Searching crystals of the CsCl type that contain copper for a target density

This entry identifies which of 14 crystals of the CsCl type that contain copper has a density of 6.7 g/cm³, within 0.4 g/cm³. It calculates the density for one candidate at a time with PET-OMAD-S in UPET 0.3.1.

The candidates and their known mean atomic masses are as follows.

\begin{tabular}{lr}
\hline
candidate & mean atomic mass (u) \\
\hline
NbCu & 78.2 \\
LaCu & 101.2 \\
BeCu & 36.3 \\
InCu & 89.2 \\
CuPd & 85.0 \\
GaCu & 66.6 \\
TiCu & 55.7 \\
TaCu & 122.2 \\
CuAu & 130.3 \\
ScCu & 54.3 \\
ZnCu & 64.5 \\
AlCu & 45.3 \\
CuRu & 82.3 \\
CuIr & 127.9 \\
\hline
\end{tabular}

Among crystals of the CsCl type that contain copper, a higher mean atomic mass mostly goes with a higher density, according to earlier results. The search uses this to choose candidates.

The search starts with CuAu, whose density comes out at 15.3 g/cm³. The value is too high, so TiCu, with a lower mean atomic mass of 55.7 u, comes next and gives 6.6 g/cm³. This crystal is the one the search looks for, so the search stops here.